Among 10 crystals of two elements, I looked for one with a minimum optical phonon frequency of 88.33 cm⁻¹, within 6.00 cm⁻¹. I calculated the minimum optical phonon frequency with optB88-vdW in SIESTA, one candidate at a time.

Here are the candidates with their mean nearest-neighbour distance, as found in earlier calculations:

```
candidate             mean nearest-neighbour distance (Å)
ZrO2 (P4_2/nmc)                                      2.09
MgAg3 (Cu3Au type)                                   2.93
BP (Fmm2)                                            1.88
Ti2Co (antifluorite)                                 2.50
OsSi (P2_13)                                         2.39
FeS (P4/nmm)                                         2.18
InAg3 (Cu3Au type)                                   3.00
BaI2 (R-3m)                                          3.47
Al3Rh (Cu3Au type)                                   2.76
TaB2 (P6/mmm)                                        2.01
```

Among crystals of two elements, the earlier calculations mostly pair a larger mean nearest-neighbour distance with a lower minimum optical phonon frequency. I applied this rule only to crystals of two elements when choosing the next candidate.

The search began with MgAg3, which gave a minimum optical phonon frequency of 98.70 cm⁻¹.

The result was above the target, so the next run was InAg3, with its larger mean nearest-neighbour distance of 3.00 Å. It gave 91.68 cm⁻¹.

Since this result is within the tolerance, I stopped here. This is the crystal the search was for.